**Tuning the in-plane stress of La4Y2O9 (R3) through the biaxial strain in the (0001) plane**

Calculations with MACE-MPA-0 in MACE are used to find the biaxial strain in the (0001) plane at which the in-plane stress of La4Y2O9 (R3) comes to 1.080 GPa, within 0.200 GPa. The available runs cover -1, -0.5, +0.5 and +1 % and nothing in between.

The search opens at -1 %, where the result is -2.356 GPa. The value so far is too low. Since more stretching needs more tensile stress, the next setting to try is +0.5 %, which gives 1.102 GPa. The value meets the target of 1.080 GPa within the tolerance. The search is complete after two runs.